Exercise: search 10 crystals that contain silver for a minimum direct gap of 0.77 eV. The tolerance is 0.10 eV. We calculate one candidate at a time with HSE06 in the unnamed plane-wave code. All crystal structures had been optimized with r2SCAN before the calculations. For all candidates, the mean atomic mass is known in advance. The values are as follows.

```
candidate                  mean atomic mass (u)
AlAgS2 (I-42d)                               50
Y2ScAg3O6 (C2/m)                             54
MgAg2SnTe4 (I-42m)                          109
CdAg2SiSe4 (I-42m)                           84
TlAgTe (Pnma)                               147
Mg2AlAgSe4 (I-42m)                           62
Ag2S3 (Fdd2)                                 62
ZnAgF3 (cubic perovskite)                    46
AgPO3 (Fd-3m)                                37
CuAgHgSnSe4 (I-4)                           101
```

We can use a trend found in earlier results for crystals that contain silver. In these crystals, the minimum direct gap is mostly smaller where the mean atomic mass is higher. That guides our choice.

We start with Mg2AlAgSe4. The calculation gives 2.91 eV.

The result exceeds the target. The next candidate should have a higher mean atomic mass. We take MgAg2SnTe4, whose mean atomic mass is 109 u, and obtain 0.82 eV.

The tolerance is met. We have found the crystal after two runs.